For Na2Te (antifluorite), the strain along [001] under uniaxial stress that brings the volume per atom to 30.38 Å³ within 0.03 Å³ was sought through calculations with LDA in CP2K. Calculations can be performed only at the following settings: -3, -2, -1 and 0 %.

A first run was made at 0 % and gave 30.44 Å³. Because stretching a crystal usually gives it more volume, a value that is too high indicates on which side the next setting should lie. Accordingly, −1 % was tried, with a result of 30.30 Å³. The search was concluded without success. Neighbouring settings −1 % and 0 % give results on either side of 30.38 Å³, but outside the tolerance. A linear estimate puts the target at roughly −0.4 %, while the best available result is 30.44 Å³, for 0 %.